## Search among crystals with the wurtzite structure for a crystal with a prescribed band gap

To find a crystal among 15 crystals with the wurtzite structure with a band gap of 2.11 eV (within 0.10 eV), candidates were calculated one after another at the WC level using FLEUR. The geometries were taken from earlier relaxations performed with r2SCAN. The following table lists the mean atomic mass, already known, for each of the candidates.

| candidate | mean atomic mass (u) |
|---|---|
| ZnS | 49 |
| HgS | 116 |
| TaN | 97 |
| BP | 21 |
| InP | 73 |
| GaAs | 72 |
| InN | 64 |
| SiC | 20 |
| AlAs | 51 |
| LiI | 67 |
| ZnSe | 72 |
| MgO | 20 |
| CdSe | 96 |
| InSb | 118 |
| AlSb | 74 |

The choice among the candidates is guided by earlier results for crystals with the wurtzite structure, in which a higher mean atomic mass mostly came with a smaller band gap.

The first candidate is HgS, with a calculated band gap of 0.00 eV. Being too low, this led us to a candidate with a lower mean atomic mass, namely InN (64 u), for which the calculation gives 0.00 eV. The value lies below the target, and the next candidate, MgO, has a lower mean atomic mass of 20 u. It yields 3.43 eV. As the result is too high, AlAs was taken next because of its higher mean atomic mass, 51 u, and it gives 1.62 eV. On a linear estimate from the two most recent results, the target corresponds to a mean atomic mass near 43 u. The closest remaining candidate is ZnS, at 49 u. Its result is 2.05 eV. The search therefore ends with this crystal, which is the one that was sought.